Which of 11 crystals of space group P3m1 had an elastic constant C44 of 23 GPa, within 2 GPa? To find out, we calculated the elastic constant C44 of one candidate at a time, using PET-OMat-S in UPET 0.3.1. The volume per atom of each candidate was already known from earlier calculations. We listed these values in the table below.

```json
[
  {"candidate": "Si5Ge", "volume per atom (Å³)": 20.89},
  {"candidate": "Zn3Cd2CuO6", "volume per atom (Å³)": 13.72},
  {"candidate": "ZnCd7Se8", "volume per atom (Å³)": 29.12},
  {"candidate": "Mg5HgTeSe5", "volume per atom (Å³)": 28.77},
  {"candidate": "In4B4AsP3N4", "volume per atom (Å³)": 14.40},
  {"candidate": "NiCuPt", "volume per atom (Å³)": 13.00},
  {"candidate": "Zn3HgSeS3", "volume per atom (Å³)": 22.65},
  {"candidate": "NiSnN2", "volume per atom (Å³)": 13.06},
  {"candidate": "Fe2Co2NiPd", "volume per atom (Å³)": 11.81},
  {"candidate": "Mg4TiSiO8", "volume per atom (Å³)": 11.25},
  {"candidate": "ZnSiN2", "volume per atom (Å³)": 10.78}
]
```

Among crystals of space group P3m1, a larger volume per atom had mostly gone together with a lower elastic constant C44 in earlier results. This pattern helped us decide which candidate to try.

The first candidate was Fe2Co2NiPd, and its elastic constant C44 came out as 42 GPa. The last value was too high, so we looked for a larger volume per atom. With 20.89 Å³, Si5Ge fit, and it gave 52 GPa. The result for Si5Ge moved away from the target, against the rule of thumb. So the volume per atom was not all that mattered. We continued the search. We were above the target. Following the rule of thumb, we tried ZnCd7Se8, whose volume per atom of 29.12 Å³ is larger. The result was 14 GPa. A straight line through the last two results gave about 27.17 Å³ for the volume per atom we needed. The closest candidate still available was Mg5HgTeSe5, at 28.77 Å³, and it gave 12 GPa. With Mg5HgTeSe5 the value went the wrong way, even though the rule of thumb said otherwise. The volume per atom was clearly not the only factor. We kept searching. We were below the target. Following the rule of thumb, we tried Zn3HgSeS3, whose volume per atom of 22.65 Å³ is smaller. The result was 22 GPa. Zn3HgSeS3 met the target with 22 GPa. This took five runs in total.